Matching a wanted ionisation energy within films that contain tellurium

The task is to find, among 12 films that contain tellurium, one with an ionisation energy of 5.9 eV (within 0.1 eV). Candidates are calculated one by one using r2SCAN in the unnamed plane-wave code.

From earlier calculations, we already know the band gap of every candidate. The table lists them.

| candidate | crystal structure | film | band gap (eV) |
|---|---|---|---|
| Zn5Te3S2(11-20) | R3m | 4.1 Å | 3.087 |
| Zn2CdTe3(100) | I-4m2 | 11.0 Å | 1.935 |
| GeSn4Te5(100) | I4 | 14.7 Å | 0.746 |
| TlBiTe2(10-10) | R-3m | 7.9 Å | 0.205 |
| TlAgTe(010) | Pnma | 9.7 Å | 1.236 |
| SnPbTeS(11-20) | R3m | 6.6 Å | 0.567 |
| ZrGeTe4(110) | Cmc2_1 | 11.6 Å | 0.622 |
| Ga2GeTe(110) | I-42d | 12.6 Å | 0.817 |
| Mg2CdHgTe4(11-20) | P3m1 | 9.2 Å | 1.985 |
| Zn4TeSe2S(100) | I-42m | 8.5 Å | 0.866 |
| SnPb4Te2S3(010) | I4mm | 12.5 Å | 0.648 |
| Cd6TeS5(100) | C2 | 18.9 Å | 1.550 |

In earlier results for films that contain tellurium, the ionisation energy was mostly higher where the band gap was larger. This helps decide which candidate to try.

1. For TlBiTe2(10-10), the first candidate, the calculation gives 4.6 eV.
2. That is too low, so next is a crystal with a larger band gap. This is Zn2CdTe3(100), at 1.935 eV, and it gives 5.4 eV.
3. By a linear estimate, the target needs a band gap of about 3.016 eV. Among the remaining crystals, Zn5Te3S2(11-20) is closest at 3.087 eV. Its result is 5.9 eV.

This is the one. No further candidates are needed.